Finding a suitable formation energy among crystals of space group P4/mmm

This example shows how to search 15 crystals of space group P4/mmm for a formation energy of -2.053 eV/atom, to within 0.100 eV/atom, by calculating the formation energy of one candidate at a time with PBE in Quantum ESPRESSO.

Here is the mean nearest-neighbour distance of each candidate, as found in earlier calculations.

| candidate | mean nearest-neighbour distance (Å) |
|---|---|
| Mn2FeNi | 2.4503 |
| BaHfAl2O6 | 2.0088 |
| In3Ni9C | 2.3425 |
| Cd2SeS | 2.8037 |
| Sr3Hf2NbO9 | 2.2220 |
| MgZnO2 | 2.1444 |
| MnCu3 | 2.5529 |
| LiCuF2 | 2.0647 |
| Ti2AlCu | 2.7317 |
| Ca2LiGaO4 | 2.0643 |
| V2PC | 2.2535 |
| Na6IBrO2 | 2.5228 |
| RbGeIBr2 | 3.0533 |
| HfCd2SnO6 | 2.1942 |
| LaTiAl2O6 | 1.9890 |

For crystals of space group P4/mmm, earlier results suggest that the formation energy is mostly higher where the mean nearest-neighbour distance is larger. This is our guide in choosing the next candidate.

Our first calculation is for Cd2SeS, and it gives -0.477 eV/atom. The result is above the target, so the next candidate should have a smaller mean nearest-neighbour distance. We choose Mn2FeNi, with 2.4503 Å, and get 0.082 eV/atom. With Mn2FeNi, we have moved away from the target despite the rule of thumb. The mean nearest-neighbour distance alone does not decide the result, and we carry on searching. We are above the target, so we go to LaTiAl2O6, whose mean nearest-neighbour distance is smaller at 1.9890 Å. This gives -2.745 eV/atom. Using a linear estimate from the last two results, the target should lie at a mean nearest-neighbour distance of about 2.1019 Å. The nearest candidate left is LiCuF2, at 2.0647 Å, which gives -1.776 eV/atom. The last two results define a straight line that reaches the target at a mean nearest-neighbour distance of about 2.0431 Å. Ca2LiGaO4, with 2.0643 Å, is the closest of the remaining crystals, and it gives -2.068 eV/atom. This is within the tolerance, so this crystal is the one we were looking for.